The aim is to find, among 12 crystals of space group Fmmm, one with a mean nearest-neighbour distance of 2.809 Å to within 0.020 Å. I compute the mean nearest-neighbour distance for one candidate at a time using PET-OMat-S in UPET. I use the known mean atomic mass of the candidates, given below, to guide the search.

```
candidate  mean atomic mass (u)
Nb6W                      105.9
W2Mo3                     131.1
Ti2W5                     145.0
AgW4                      168.6
HfNbC2                     73.9
LaNi2Si2                   62.5
GaTlTeSe                  120.2
Nb3Al7Ru2                  55.8
Ta6W                      181.4
Nd2PtO4                    78.2
Rb2P3                      52.8
Fe2Ru                      70.9
```

In earlier results for crystals of space group Fmmm, candidates with a higher mean atomic mass mostly showed a larger mean nearest-neighbour distance. I choose the next candidate accordingly. For the first candidate, Ti2W5, the calculation gives 2.750 Å. With the result below the target, I move to AgW4, whose mean atomic mass of 168.6 u is higher. The calculation gives 2.737 Å. AgW4 does not follow the rule of thumb, indicating that factors other than the mean atomic mass also count. Since the value is too low, the next candidate should have a higher mean atomic mass. I take Ta6W (181.4 u), which yields 2.821 Å. The value agrees with 2.809 Å within the tolerance, so this crystal is the answer to the search.